**Tuning Al2SbAs (R3m) to a set lattice parameter c through the share of As replaced by P**

Question: at which share of As replaced by P does the lattice parameter c of Al2SbAs (R3m) reach 7.2624 Å, within 0.0050 Å? Calculations with PET-MAD-S 1.6+D3(BJ) in UPET answer it. Runs are available only at 0, 33.3, 66.7 and 100 %.

First run: 33.3 %, giving 7.2270 Å. This is below the target. To find the direction, a second run is made at 100 %. It gives 7.1579 Å. Wrong direction. So the next run is at 0 %, on the other side. Result: 7.2656 Å. This meets the target of 7.2624 Å. No further runs. Interpolating between the runs gives about 2.8 % for exactly 7.2624 Å.